The question is which of 16 point defects in crystals that contain lutetium has a maximum gap near the Fermi level of 3.12 eV, within 0.10 eV. The maximum gap near the Fermi level is calculated with PBEsol in VASP 6.6.1, one candidate at a time. Previous calculations have already provided the distance to the site's neighbours of all candidates, as shown here:

| candidate | crystal structure | defect | mean distance to neighbours (Å) |
|---|---|---|---|
| LuAl3O6 | R3 | Ge-doped, cell of 40 atoms | 2.08 |
| Lu2MgS4 | spinel | Sb-doped, cell of 28 atoms | 2.62 |
| LuAlGa2O6 | R3 | Zn-doped, cell of 40 atoms | 2.06 |
| LuYF6 | P2/m | Sc-doped, cell of 32 atoms | 2.17 |
| NaLuS2 | R-3m | Sr-doped, cell of 28 atoms | 2.87 |
| LuTaO4 | C2/c | W-doped, cell of 24 atoms | 1.90 |
| LuYO3 | P3m1 | Sc-doped, cell of 30 atoms | 2.05 |
| Lu2O3 | P-3m1 | Sc-doped, −1.5% biaxial strain in the (0001) plane, cell of 30 atoms | 2.28 |
| LuY2ScO6 | P3m1 | F-doped, cell of 30 atoms | 2.29 |
| LuVS4 | I4_1/amd | Hf-doped, cell of 36 atoms | 2.31 |
| LuAlO3 | R3c | 12.5% Cd | 2.17 |
| LuNbSi2O8 | I-4m2 | Ga-doped, cell of 36 atoms | 1.81 |
| Lu6WO12 | R-3 | 4.17% S | 2.50 |
| LuTlPI | – | 25% S, sheet | 2.59 |
| LuNiSb | half-Heusler | Co-doped, cell of 24 atoms | 2.66 |
| LuBO3 | R-3c | 16.7% Zn | 1.82 |

Looking at earlier results for point defects in crystals that contain lutetium, the ones with a larger distance to the site's neighbours mostly show a smaller maximum gap near the Fermi level, so the distance to the site's neighbours serves as a guide in the choice. For LuBO3 with 16.7% Zn, the first one tried, the maximum gap near the Fermi level is 4.41 eV. That is too high, so the next candidate should have a larger distance to the site's neighbours: Ge-doped LuAl3O6, with 2.08 Å. It gives 2.71 eV. A straight line through the last two results puts the target at a distance to the site's neighbours of about 2.02 Å. Of the remaining candidates, Sc-doped LuYO3 comes nearest (2.05 Å), and it gives 4.16 eV. The result is above the target, so I moved to a crystal with a larger distance to the site's neighbours, namely Zn-doped LuAlGa2O6 (2.06 Å). That gives 2.97 eV. The search stops here with nothing found. Based on the runs so far and the rule used to pick candidates, the distance to the site's neighbours of the crystal we are looking for has to be between 2.05 Å and 2.06 Å. Of the candidates not yet tried, none lands inside that window. For reference, the best we saw was 2.97 eV for Zn-doped LuAlGa2O6.